### Finding a target maximum zone-centre phonon frequency without LO shift among crystals that contain gallium

The task: find, among 13 crystals that contain gallium, a crystal whose maximum zone-centre phonon frequency without LO shift is 534 cm⁻¹, within 20 cm⁻¹. Each candidate gets its own SevenNet-0 calculation in SevenNet.

The mean atomic mass is known for all candidates. The table collects it.

```
candidate	structure	mean atomic mass (u)
GaInCuAgO4	P3m1	52.49
GaIn3Sb2As2	P3m1	100.94
AlGaAuSb3	Imm2	109.83
Al3Ga3In2N8	Cm	39.49
GaMo4P2C	P-3m1	65.94
ScGaInN3	I4mm	45.25
SrHfGa2O6	R32	50.16
AlGaPt10P2	Pmmm	150.68
YSc2Ga2N5	Immm	38.83
YV2GaO8	I-4	32.38
GaAuO3	C2/c	62.94
Al4GaP5	I-4	33.25
Ga5InSb3As3	Cm	87.79
```

Among crystals that contain gallium, a higher mean atomic mass mostly goes with a lower maximum zone-centre phonon frequency without LO shift, according to earlier results. This guides our next pick. We start with AlGaPt10P2, whose maximum zone-centre phonon frequency without LO shift comes out at 273 cm⁻¹. Too low. A lower mean atomic mass should help, so we try GaIn3Sb2As2 (100.94 u) and get 192 cm⁻¹. The result for GaIn3Sb2As2 moves away from the target, against the rule of thumb, so the mean atomic mass does not decide everything. Since the value lies below the target, we move to a lower mean atomic mass and take ScGaInN3, at 45.25 u. It yields 548 cm⁻¹. This crystal meets the requirement, and we end the search.